## Which of the films with (110) faces has the wanted electron affinity

I am looking for a crystal among 12 films with (110) faces whose electron affinity is 1.8 eV, within 0.2 eV. Each candidate is calculated in turn with PBE0@PBE in GPAW. Before these calculations, all structures were relaxed with r2SCAN. For each candidate, the table below lists the band gap from earlier calculations.

```
candidate      crystal structure             film  band gap (eV)
SiGe(110)            zinc blende  3.9 Å, H-capped          3.542
ZnO(110)             zinc blende           11.3 Å          3.439
KCl(110)               CsCl type            7.9 Å          6.161
RbBr(110)              rock salt           14.9 Å          5.622
LiSi2N3(110)              Cmc2_1           13.8 Å          5.782
CdSe(110)            zinc blende           10.8 Å          2.687
Na2PtH6(110)               Fm-3m           10.2 Å          5.401
BN(110)              zinc blende            3.8 Å          2.635
HfSiO4(110)             I4_1/amd            4.6 Å          6.554
ZnS(110)             zinc blende           11.4 Å          4.278
Cd2Sn3O8(110)               C2/m           10.9 Å          3.341
Rb2Se(110)          antifluorite           11.5 Å          3.094
```

For films with (110) faces, earlier results suggest that a larger band gap mostly goes with a smaller electron affinity, and the choice of candidates follows this.

LiSi2N3(110) is calculated first and gives 1.0 eV.

Since the value is too low, a smaller band gap is needed. Na2PtH6(110) has 5.401 eV and gives 1.9 eV.

With this, the crystal that meets the target of 1.8 eV is found, and the search ends.